### Worked exercise: searching crystals of space group P4/mmm for a given maximum zone-centre phonon frequency without LO shift

Problem: which of 11 crystals of space group P4/mmm has a maximum zone-centre phonon frequency without LO shift of 138.16 cm⁻¹, within 20.00 cm⁻¹? We calculate the maximum zone-centre phonon frequency without LO shift one candidate at a time, with MACE-MPA-0 in MACE 0.3.16. The table lists the volume per atom of each candidate. These values come from earlier calculations.

<table>
<tr><th>candidate</th><th>volume per atom (Å³)</th></tr>
<tr><td>InAu</td><td>21.1</td></tr>
<tr><td>TaPb2SbO6</td><td>14.8</td></tr>
<tr><td>Ta3Ru5W2</td><td>15.6</td></tr>
<tr><td>SrLiO2</td><td>13.8</td></tr>
<tr><td>Ti2SiGe</td><td>15.0</td></tr>
<tr><td>LaIn2Sn</td><td>27.5</td></tr>
<tr><td>FeAuPd6</td><td>15.4</td></tr>
<tr><td>Mn3Zn2Al</td><td>13.5</td></tr>
<tr><td>CaMnPBr</td><td>23.4</td></tr>
<tr><td>CaCoO2</td><td>12.3</td></tr>
<tr><td>NaNb2AlO6</td><td>13.1</td></tr>
</table>

Earlier results give us a guide for crystals of space group P4/mmm. In them, the volume per atom and the maximum zone-centre phonon frequency without LO shift mostly move in opposite directions. So a larger volume per atom points to a lower maximum zone-centre phonon frequency without LO shift.

1. The first candidate is Ti2SiGe. Its maximum zone-centre phonon frequency without LO shift comes out as 339.93 cm⁻¹.
2. That value is too high. A larger volume per atom should help, so we try InAu (21.1 Å³). The result is 83.11 cm⁻¹.
3. The result falls short of the target. The next candidate should have a smaller volume per atom. We take Ta3Ru5W2, whose volume per atom is 15.6 Å³, and obtain 156.88 cm⁻¹.

We are done. The answer is Ta3Ru5W2, with 156.88 cm⁻¹. In total we made three runs.